**Screening crystals of space group I4/mcm by their density**

The task is to find, among 11 crystals of space group I4/mcm, a crystal whose density is 6.09 g/cm³, allowing a deviation of 0.30 g/cm³. We calculate the candidates one after another with vdW-DF-cx in SIESTA.

To guide the search we use the mean atomic mass, which is known for each candidate and shown in the following table.

<table>
<tr><th>candidate</th><th>mean atomic mass (u)</th></tr>
<tr><td>AlGaO3</td><td>29</td></tr>
<tr><td>LaAlO3</td><td>43</td></tr>
<tr><td>CsPbF3</td><td>79</td></tr>
<tr><td>LuYO3</td><td>62</td></tr>
<tr><td>CsAgF3</td><td>60</td></tr>
<tr><td>KN3</td><td>20</td></tr>
<tr><td>KC3</td><td>19</td></tr>
<tr><td>AlInO3</td><td>38</td></tr>
<tr><td>GaTlTe2</td><td>132</td></tr>
<tr><td>LuAlO3</td><td>50</td></tr>
<tr><td>LaLuO3</td><td>72</td></tr>
</table>

To choose among the candidates, we can draw on earlier results for crystals of space group I4/mcm. In these, crystals with a higher mean atomic mass mostly have a higher density. A first calculation is made for LuAlO3. The result is 8.36 g/cm³. The result exceeds the target. Following the rule of thumb, we move to a lower mean atomic mass and calculate KN3, whose mean atomic mass is 20 u. The result is 1.22 g/cm³. If we draw a straight line through the last two results, we expect the target near a mean atomic mass of 40 u. The closest remaining crystal is AlInO3 (38 u), which yields 6.24 g/cm³. This crystal meets the target within the tolerance, which concludes the search.